## Search among crystals that contain sulfur for a given effective hole mass

The question is which of 12 crystals that contain sulfur has an effective hole mass of 1.8 mₑ, within 0.1 mₑ. The effective hole mass is calculated for one candidate at a time with PBEsol in VASP. Structural relaxation was done separately with PBE, and the relaxed structures were used as input. From earlier calculations, band gap is available for every candidate and is given in the table below.

| candidate | structure | band gap (eV) |
|---|---|---|
| ZrHfS4 | Pmmn | 0.70 |
| Mg2Zn2Cd2Se5S | P3m1 | 0.91 |
| Ba3PbS2O10 | Cm | 3.39 |
| Cs5AgSe2S | Cm | 0.84 |
| Li2Ag2SO | Immm | 1.09 |
| BaPbSO5 | Cm | 3.41 |
| TiSn3S8 | R-3m | 0.48 |
| InHgAsS3 | Cc | 0.83 |
| ZnBe3Te2S2 | R3m | 1.56 |
| AlInS3 | R3c | 1.32 |
| Na4SiGeS6 | Cm | 2.27 |
| Li4SiGeS6 | Cm | 2.23 |

Among crystals that contain sulfur, band gap and effective hole mass mostly rise together according to earlier results. This trend was used to pick the next candidate.

A first calculation for Li2Ag2SO yields 0.9 mₑ. This is too low, so a crystal with a larger band gap is taken next: Li4SiGeS6, with a band gap of 2.23 eV. It gives 1.8 mₑ. This crystal is thus the one that was sought, found after two runs.